# Selecting among crystals that contain aluminium by band gap

Which of 9 crystals that contain aluminium reaches a band gap of 1.05 eV, within 0.05 eV? Candidates are calculated one after another with HSEsol in VASP. Structural relaxation was done separately, with rVV10, before these runs. The table gives the known mean atomic mass of every candidate.

\begin{tabular}{lrr}
\hline
candidate & structure & mean atomic mass (u) \\
\hline
AlGaSbP & P3m1 & 62 \\
BaAlSiH & P3m1 & 48 \\
SrAlSiH & P3m1 & 36 \\
AlB2PN2 & Cm & 18 \\
AlGaSbN & P3m1 & 58 \\
Al4TeSeS2 & P3m1 & 47 \\
AlSiPbH & P3m1 & 66 \\
CaAlSiH & P3m1 & 24 \\
AlGaSbAs & P3m1 & 73 \\
\hline
\end{tabular}

The choice is guided by earlier results for crystals that contain aluminium: where the mean atomic mass is higher, the band gap is mostly smaller.

1. Al4TeSeS2 is calculated first and gives 1.31 eV.
2. The value is too high. AlGaSbN, whose mean atomic mass is higher at 58 u, gives 0.00 eV.
3. A straight line through the last two results puts the target at a mean atomic mass of about 49 u. Closest among those left is BaAlSiH (48 u), which gives 1.09 eV.

The result lies within the tolerance, so the search stops at this crystal.